## The pressure at which CdS (wurtzite) attains a prescribed volume per atom

The volume per atom of CdS (wurtzite) is to be brought to 24.3 Å³, within 0.1 Å³, by choosing the pressure. Calculations use Stillinger-Weber in LAMMPS. Only the settings 0, 1.5, 3, 4.5 and 6 GPa are available for calculation.

The search starts at 0 GPa, which gives 24.8 Å³. The search has so far given a value that is too high. We used the fact that pressure lowers the volume per atom to choose the next setting. That setting is 3 GPa. The result is 23.7 Å³. Drawing a straight line through the last two runs gives about 1.4 GPa. At 1.5 GPa, the nearest available setting, the result is 24.2 Å³. This is within the tolerance. The search is complete.